Goal: find the share of Cs replaced by K at which the volume per atom of Cs2Se3 (Cmc2_1) equals 30.832 Å³ to within 0.400 Å³. Method: PET-MAD-S 1.6 calculations in UPET. The available settings are 0, 25, 50, 75 and 100 %. Values between them cannot be run.

Starting at 25 %, the calculation gives 37.442 Å³. Too high. A single run does not say which way to change the setting, so the next run is at 50 %. It gives 34.947 Å³. A straight line through the last two runs reaches the target at about 91 %. The nearest available setting is 100 %, and it gives 31.108 Å³. This lies within the tolerance around the target, and the search is complete after three runs.